Out of 10 crystals that contain tin, we want the one with a band gap of 2.12 eV, within 0.10 eV. Calculations use LDA in VASP and treat one candidate at a time. The structures used here were not relaxed with the same method: they had been relaxed with PBEsol beforehand.

As a guide we use the mean atomic mass, known for all candidates and listed below.

```
candidate    structure  mean atomic mass (u)
Hf3Fe6Sn2C       P-3m1                 93.33
Ni3Cu3Sn2         Pmm2                 75.52
Hf2SnO6             C2                 63.52
HfW2SnTe8         C2/m                140.47
BaCaSn2O6       P4/mmm                 51.08
Ge5SnPb4          Imm2                131.07
Li2SnO3         Cmc2_1                 30.10
Zr2HfSnO8         Amm2                 50.64
CdSnTeSe            Cm                109.42
SnPb3Te2Se2        R3m                144.18
```

Previous results for crystals that contain tin indicate that the band gap is mostly smaller when the mean atomic mass is higher. That helps us choose among the candidates.

The first calculation, for HfW2SnTe8, gives 0.00 eV. With the value too low, the next choice is Ni3Cu3Sn2, which has a lower mean atomic mass of 75.52 u and gives 0.00 eV. The result is below target, so Li2SnO3, with a lower mean atomic mass of 30.10 u, is next. It gives 2.06 eV. We have found the crystal we were looking for, after three runs.